Let's find the strain along [010] under uniaxial stress at which the minimum direct gap of LaHfNO2 (I2_12_12_1) hits 3.120 eV, within 0.005 eV. We use the unnamed code with r2SCAN for each run. The list of possible settings is short: -2, -1, 0, +1 and +2 %. Nothing outside that list can be run.

The first run is at 0 %, and it gives 3.080 eV. The result is too low, and we need a second point to know which way to move. At −1 % we get 3.051 eV. The linear estimate from the last two runs is about +1.4 %. We take +1 %, the nearest setting we have, which gives 3.102 eV. From the last two runs, a linear estimate says about +1.7 %. We go to +2 %, as close as we can get, and the result is 3.117 eV. This is close enough to 3.120 eV, and we can stop after four runs.